Search over strain along [001] under uniaxial stress for a target density of LaCo2B2 (I4/mmm)

It is to be determined at which strain along [001] under uniaxial stress the density of LaCo2B2 (I4/mmm) is 7.14 g/cm³, with a tolerance of 0.01 g/cm³. PBEsol calculations in VASP are used for this. Only the settings -1.5, 0, +1.5 and +3 % are available for the runs.

A first run was made at 0 %, giving 7.22 g/cm³. It is known that stretching a crystal usually lowers its density. As the current value is too high, +1.5 % is chosen for the next run, and a value of 7.16 g/cm³ is obtained. The direction of the last step was correct, but it did not go far enough. At +3 %, further on, 7.10 g/cm³ was obtained. Between the neighbouring settings +1.5 % and +3 %, the results pass the target of 7.14 g/cm³, yet neither is within the tolerance. It is estimated by linear interpolation that the target is reached at about +2.0 %. The closest value obtained is 7.16 g/cm³, with +1.5 %.